Which of 14 crystals of space group R-3m has a Fermi velocity of 7.145 ×10⁵ m/s, within 0.200 ×10⁵ m/s? I calculate the Fermi velocity with PBEsol in GPAW 26.7.0, one candidate at a time. The crystal structures used here had been relaxed beforehand with PBE. Below, each candidate is listed with its mean atomic mass, which I already have.

| candidate | mean atomic mass (u) |
|---|---|
| TiTaC2 | 63.21 |
| NbCu | 78.23 |
| Mn2NCl | 39.83 |
| Cd2TeS | 96.12 |
| NiPd | 82.56 |
| CoAg | 83.40 |
| CoPt | 127.01 |
| FePd | 81.13 |
| CuPt | 129.31 |
| LiNiO2 | 24.41 |
| AuSbS2 | 95.71 |
| Cd2AsCl | 83.80 |
| CrPtO2 | 69.77 |
| TaWC2 | 97.20 |

For crystals of space group R-3m, earlier results link a higher mean atomic mass to a higher Fermi velocity in most cases. I pick candidates with this in mind.

The first candidate is CoPt, with a Fermi velocity of 3.843 ×10⁵ m/s. Too low, so I move to a higher mean atomic mass and pick CuPt (129.31 u). The result is 7.219 ×10⁵ m/s. This crystal meets the target, and I end the search.